## Search over pressure for a target lattice parameter a in Mg3ZnO4 (P4/mmm)

At which pressure does the lattice parameter a of Mg3ZnO4 (P4/mmm) come to 2.990 Å, within 0.003 Å? We answer this with PBE+D3 runs in Quantum ESPRESSO. The setup allows runs at 0, 2.5, 5 and 10 GPa and at no other settings.

First run at 0 GPa: 2.999 Å. We know that pressure usually shortens the lattice parameters. With the value too high, the next setting is 2.5 GPa, and it returns 2.984 Å. No setting meets the target. The neighbouring settings 0 GPa and 2.5 GPa bracket 2.990 Å, yet both miss the tolerance. 2.5 GPa comes closest at 2.984 Å, and linear interpolation puts the target near 1.5 GPa.